Which of 15 crystals of space group R3c has a mean nearest-neighbour distance of 2.05 Å, within 0.02 Å? The mean nearest-neighbour distance is calculated for one candidate at a time, with MACE-MPA-0+D3(BJ) in MACE 0.3.16.

The table below gives the mean atomic mass of each candidate, which is already known.

| candidate | mean atomic mass (u) |
|---|---|
| ScGaO3 | 33 |
| AlInO3 | 38 |
| ZrZnO3 | 41 |
| ScAlO3 | 24 |
| NaNbS3 | 42 |
| SrTiO3 | 37 |
| GaInO3 | 47 |
| ZrCdO3 | 50 |
| GaInS3 | 56 |
| Ag3AsO3 | 64 |
| MgTiO3 | 24 |
| NaBiO3 | 56 |
| LiNbO3 | 30 |
| BiFeO3 | 63 |
| LiTaO3 | 47 |

We choose candidates using a trend in earlier results for crystals of space group R3c. In these, the mean nearest-neighbour distance is mostly larger when the mean atomic mass is higher.

The search begins with MgTiO3. Its mean nearest-neighbour distance is 1.89 Å. The result is below the target. The next choice is SrTiO3, with a higher mean atomic mass of 37 u. It gives 2.05 Å. This matches the target of 2.05 Å. The search stops with this crystal.